Using MACE-MPA-0 in MACE, we look for a crystal with a formation energy of -0.5507 eV/atom, within 0.0800 eV/atom, among 11 crystals that contain titanium. The candidates are calculated one by one. We start from the mean nearest-neighbour distance of each candidate, which earlier calculations provide. The values are collected below.

```
candidate	mean nearest-neighbour distance (Å)
ZrTi2N3 (C2/m)	2.1083
HfTiWC (R3m)	2.3439
Hf3TiGe4 (Cmmm)	2.6493
Ti2Al5Ru (P4/mmm)	2.6988
HfTi3O8 (I-42m)	1.9035
Rb2NaTi2AgO6 (C2)	2.1110
Ti2MnAl2FeNi2 (P-4m2)	2.5181
HfTi4Al2N7 (R3m)	2.1000
Ti2FeSnC (P4/mmm)	2.1870
TiGe3O8 (Immm)	1.9068
Ti3W (Fm-3m)	2.7662
```

To choose the next candidate, we use a trend seen in earlier results for crystals that contain titanium: those with a larger mean nearest-neighbour distance mostly have a higher formation energy.

For Ti2Al5Ru, our first candidate, the calculation gives -0.3760 eV/atom. We need a lower result, which points to a smaller mean nearest-neighbour distance. Hf3TiGe4, with 2.6493 Å, gives -0.5451 eV/atom. We are within the tolerance now, so the search stops here with this crystal after two runs.